### The Young's modulus we want: a search through crystals that contain tungsten

Among 14 crystals that contain tungsten, I look for one with a Young's modulus of 172.24 GPa, within 9.00 GPa, calculating one candidate at a time with r2SCAN+rVV10 in the unnamed code.

The mean nearest-neighbour distance of each candidate is known from earlier calculations and appears in the table below.

| candidate | mean nearest-neighbour distance (Å) |
|---|---|
| WTe2 (P6_3/mmc) | 2.72 |
| W2MoO9 (Cmmm) | 1.90 |
| WMo3S8 (P-6m2) | 2.40 |
| WMoO4 (P-6m2) | 2.03 |
| WPbSe4 (I4_1/a) | 2.44 |
| WMoSe2S2 (P-6m2) | 2.47 |
| W3MoTe8 (P-6m2) | 2.72 |
| W3MoS8 (P-6m2) | 2.41 |
| W4Te5S3 (Cm) | 2.54 |
| WSe2 (P6_3/mmc) | 2.53 |
| WB2 (P6_3/mmc) | 1.93 |
| WSe3 (Cmcm) | 2.38 |
| WO2 (P6_3/mmc) | 2.03 |
| W4Te3S5 (Cm) | 2.48 |

The choice follows a trend from earlier results for crystals that contain tungsten: a larger mean nearest-neighbour distance mostly comes with a lower Young's modulus.

WB2 goes first, at 577.93 GPa.

Too high, so I move to a larger mean nearest-neighbour distance. WTe2 has 2.72 Å and comes out at 76.83 GPa.

A straight line through the last two results puts the target at a mean nearest-neighbour distance of about 2.57 Å. Of the crystals left, W4Te5S3 comes nearest (2.54 Å), and it gives 77.22 GPa.

The result falls short, so a crystal with a smaller mean nearest-neighbour distance comes next. For WSe3 (2.38 Å) I get 65.20 GPa.

Against the rule of thumb, WSe3 takes me further from the target. Clearly more than the mean nearest-neighbour distance matters. Since the result lies below the target, I pick WMoO4, whose mean nearest-neighbour distance is smaller at 2.03 Å. It gives 165.28 GPa.

That is within the tolerance, so this is the crystal the search was for.